## Crystals that contain zinc: picking a crystal by its effective hole mass

We search 10 crystals that contain zinc for an effective hole mass of 0.276 mₑ within 0.005 mₑ, computing one candidate at a time with PBEsol in GPAW with local orbitals.

The following table shows, for each candidate, the band gap that earlier calculations report.

| candidate | structure | band gap (eV) |
|---|---|---|
| Zn2CdSeS2 | Imm2 | 1.2 |
| ZnBeGeSnP4 | I-4 | 0.9 |
| ZnSiSbP | I2_12_12_1 | 0.4 |
| MgZnCd2Se4 | Pm | 1.1 |
| Zn3CdSe3S | R3m | 1.1 |
| ZnCdTe2 | P-4m2 | 0.9 |
| Zn4Te2SeS | Cm | 0.9 |
| Zn3Al3As2PS3 | Cm | 1.5 |
| MgZnHgTe3 | P3m1 | 0.4 |
| ZnBeS2 | P-4m2 | 3.0 |

Past results for crystals that contain zinc guide the search. In these crystals a larger band gap mostly means a larger effective hole mass.

The first candidate is Zn4Te2SeS, and its effective hole mass comes out as 0.260 mₑ. That is too low, so the next candidate has a larger band gap: MgZnCd2Se4, with 1.1 eV. It gives 0.277 mₑ. That matches the target of 0.276 mₑ, and the search ends after two runs.